The aim is to find, among 12 crystals that contain sulfur, one with a bulk modulus of 69.9 GPa, within 2.0 GPa. We calculate the bulk modulus for one candidate at a time with r2SCAN+D3(BJ) in the unnamed code.

Here is the formation energy for each candidate, taken from earlier calculations.

| candidate | formation energy (eV/atom) |
|---|---|
| Ga2SeS (Cm) | -0.75 |
| Th2Se3S3 (Pm) | -1.70 |
| Ti3TeS5 (Cm) | -1.31 |
| Ga4TeSeS2 (P3m1) | -0.64 |
| NbS2 (P6_3/mmc) | -1.28 |
| Ga2SeS (P-6m2) | -0.75 |
| PH2C8SF3 (P-1) | -0.35 |
| BiTeS2 (C2) | -0.23 |
| BaSrZn2S2O2 (Amm2) | -2.10 |
| Zn3Hg3TeSe3S2 (P31m) | -0.50 |
| Ga4TeSe2S (P3m1) | -0.61 |
| Bi2Sb2S3 (R-3m) | -0.34 |

The choice is guided by earlier results for crystals that contain sulfur, where the bulk modulus is mostly lower when the formation energy is higher.

The search begins with PH2C8SF3, at 13.6 GPa. That is too low, so next comes a crystal with a lower formation energy: BaSrZn2S2O2, at -2.10 eV/atom. It gives 73.1 GPa. That is too high, so next comes a crystal with a higher formation energy: Th2Se3S3, at -1.70 eV/atom. It gives 32.1 GPa. No match this time. For the target (69.9 GPa), the results and the selection rule point to a formation energy somewhere between -2.10 eV/atom and -1.70 eV/atom, and none of the candidates left to try lies there. Closest so far: BaSrZn2S2O2, with 73.1 GPa.